The search covers 11 crystals that contain cobalt. The goal is a net spin moment per atom of 0.82 μB within 0.04 μB, calculated for each candidate in turn with PBEsol in Quantum ESPRESSO 7.5. Earlier calculations give the density of states near the Fermi level for every candidate. We collect these values in the following table.

<table>
<tr><th>candidate</th><th>structure</th><th>DOS within 0.2 eV of the Fermi level (states/eV per atom)</th></tr>
<tr><td>CdCoTe2</td><td>R3m</td><td>0.8</td></tr>
<tr><td>Fe2CoNi2Pt3</td><td>Cmmm</td><td>0.6</td></tr>
<tr><td>CoRu3Si3Ge</td><td>Pm</td><td>0.6</td></tr>
<tr><td>CoNi2Pd3</td><td>Amm2</td><td>1.4</td></tr>
<tr><td>Fe3Co2Ni</td><td>P-3m1</td><td>1.2</td></tr>
<tr><td>CaCo2As2</td><td>I4/mmm</td><td>0.6</td></tr>
<tr><td>CoNiPt2</td><td>Pmmm</td><td>1.1</td></tr>
<tr><td>MnCoB2</td><td>P2_1/m</td><td>0.6</td></tr>
<tr><td>LaCo5</td><td>P6/mmm</td><td>1.5</td></tr>
<tr><td>TiCo2PbO6</td><td>R3</td><td>0.7</td></tr>
<tr><td>CoPd</td><td>P4/mmm</td><td>1.2</td></tr>
</table>

We pick candidates with a simple rule that holds for crystals that contain cobalt: a higher density of states near the Fermi level usually comes with a larger net spin moment per atom. CoRu3Si3Ge comes first, with a net spin moment per atom of 0.05 μB. Since the value falls short of the target, CoNiPt2 comes next, with a higher density of states near the Fermi level of 1.1 states/eV per atom. It gives 0.84 μB. That matches the target of 0.82 μB, and the search ends after two runs.